Which thickness of a film with (100) faces gives PdPtSi (I-4m2) a mean nearest-neighbour distance of 2.420 Å, within 0.001 Å? Runs with PBE in VASP are used to find it. Runs are available only at 4.1, 6.1, 8.2 and 10.2 Å.

The first setting is 6.1 Å. It gives 2.427 Å. The value is above the target. The direction is not yet known. A second run at 10.2 Å gives 2.442 Å. The value moved away from the target. So the next run is at 4.1 Å, in the other direction. It gives 2.420 Å. This is within the tolerance of the target, so the search stops.

Below is a table of all runs from this description, listed in order of execution.

```
thickness (Å)  mean nearest-neighbour distance (Å)
6.1                                          2.427
10.2                                         2.442
4.1                                          2.420
```